The task is to identify which of 14 crystals of space group Cmcm that contain oxygen reaches a volume per atom of 11.4 Å³ within 0.2 Å³. Calculations with PET-OMat-S in UPET 0.3.1 treat one candidate at a time. Each candidate's mean atomic mass is known in advance and appears in the following table.

```
candidate  mean atomic mass (u)
LiH2BrO                   20.97
LiH2IO                    30.37
VCrO4                     27.82
VFeO4                     28.46
NaVZnO4                   29.04
MgCrO4                    23.38
WMoO6                     46.97
Gd3RuO7                   62.26
ZrAl2O5                   28.15
CdSO4                     34.74
CdSn2O5                   53.73
CsCuO                     70.82
SnPbO3                    74.78
LiH2ClO                   12.08
```

The choice of candidates is guided by earlier results for crystals of space group Cmcm that contain oxygen, in which a higher mean atomic mass mostly coincides with a larger volume per atom.

For SnPbO3, the first candidate, the calculation gives 14.7 Å³. Because the result is too high, Gd3RuO7 is calculated next. Its mean atomic mass of 62.26 u is lower, and it yields 13.4 Å³. The last two results, joined by a straight line, point to a mean atomic mass of about 43.00 u. WMoO6, with 46.97 u, is the closest remaining candidate and gives 14.3 Å³. Against the rule of thumb, the result for WMoO6 lies further from the target. The mean atomic mass alone does not determine the outcome, so the search proceeds. Because the result is too high, LiH2IO is calculated next. Its mean atomic mass of 30.37 u is lower, and it yields 15.6 Å³. The calculation for LiH2IO did not bring the result closer to the target, which shows that factors other than the mean atomic mass play a part. The search goes on. To bring the value down, the next candidate is LiH2BrO, with a lower mean atomic mass of 20.97 u. Its result is 12.9 Å³. A straight line through the last two results places the target at a mean atomic mass of about 15.75 u. Of the remaining candidates, LiH2ClO comes closest with 12.08 u, and it gives 11.3 Å³. This is the crystal that was looked for, and the search ends.